From 11 point defects in crystals that contain silicon, a crystal is to be identified whose substitution energy is 3.590 eV, within 0.200 eV. The substitution energy is obtained one candidate at a time from HSE06 calculations in the unnamed code.

The values of distance to the site's neighbours from earlier calculations are collected in the following table.

```
candidate,crystal structure,defect,mean distance to neighbours (Å)
Mg2Si,antifluorite,"Sn-doped, cell of 48 atoms",2.852
WMoSi2Ge2,Amm2,"Zr-doped, cell of 36 atoms",2.710
Ta5Si3,I4/mcm,"In-doped, cell of 32 atoms",2.852
CoSi2,fluorite,"Na-doped, cell of 24 atoms",2.441
Sc5Si3,P6_3/mcm,"Zr-doped, cell of 48 atoms",2.842
NiSi2,fluorite,"Ga-doped, cell of 24 atoms",2.491
TaSi4C5,P3m1,"Bi-doped, cell of 40 atoms",2.399
SiC,zinc blende,"Mg-doped, cell of 54 atoms",2.098
Ni3Si,Cu3Au type,"Bi-doped, cell of 32 atoms",2.584
WSi2,I4/mmm,"Ge-doped, cell of 27 atoms",2.689
Zr3SiGe2N8,Imm2,"Nb-doped, cell of 28 atoms",2.134
```

Among point defects in crystals that contain silicon, the substitution energy has in earlier results mostly fallen as the distance to the site's neighbours rises, and the search is guided accordingly.

The first candidate is Bi-doped TaSi4C5, whose substitution energy comes out as 4.632 eV.

To lower the result, the search moves to a larger distance to the site's neighbours: Ga-doped NiSi2, with 2.491 Å, gives 3.726 eV.

As this agrees with the target value of 3.590 eV within the tolerance, this crystal is the one sought.